Calculations with RPBE+D4 in the unnamed plane-wave code are used to find the volume per atom at which the pressure of AlAs (zinc blende) comes to 1.7 GPa, to within 0.3 GPa. Calculations are available only at 21.456, 21.903, 22.516, 22.675, 22.797 and 23.244 Å³.

Initially, a run is made at 22.797 Å³. It returns -1.4 GPa. The value obtained so far is too low. Since a smaller volume means a higher pressure, the next setting is 22.675 Å³, which gives -1.1 GPa.

The last two results, joined by a straight line, point to about 21.54 Å³. The nearest available setting is used, at 21.456 Å³, and gives 3.4 GPa. A straight line through the last two runs reaches the target at about 21.92 Å³. The nearest available setting lies at 21.903 Å³, where the result is 1.6 GPa. This satisfies the tolerance. The search therefore ends, having required four runs in total.